The task is to pick, from 11 crystals that contain ruthenium, a crystal with a density of states near the Fermi level of 0.62 states/eV per atom within 0.03 states/eV per atom. We calculate the density of states near the Fermi level with WC in GPAW, one candidate at a time. All structures were first relaxed with r2SCAN and then used as they were. Below we list the mean atomic mass of all candidates, which is already known.

| candidate | mean atomic mass (u) |
|---|---|
| Ni2PtRuSi4 (Pm) | 66 |
| TaRu3 (Cu3Au type) | 121 |
| TaNbCo5Ru (Pmm2) | 84 |
| Pd2Pt3RuSi3 (Amm2) | 109 |
| ZrRu3N4 (C2/m) | 56 |
| IrRu3 (Pmm2) | 124 |
| SrCaRu2O6 (P4/mmm) | 43 |
| RuWCN (P6_3mc) | 78 |
| TiTa4Ru5 (P4/mmm) | 128 |
| RuO2 (rutile) | 44 |
| VRu3 (P6_3/mmc) | 89 |

Earlier results help here. Among crystals that contain ruthenium, those whose mean atomic mass is higher mostly have a density of states near the Fermi level that is higher, and this guides the choice.

Starting with Ni2PtRuSi4, we obtain 0.36 states/eV per atom. Being below the target, this points to a higher mean atomic mass, so we try TaNbCo5Ru at 84 u. It yields 1.01 states/eV per atom. Following a straight line through the previous two results leads to a mean atomic mass of about 73 u, so the next candidate is RuWCN, at 78 u. It gives 0.63 states/eV per atom. This is the crystal we wanted, and the search ended after three runs.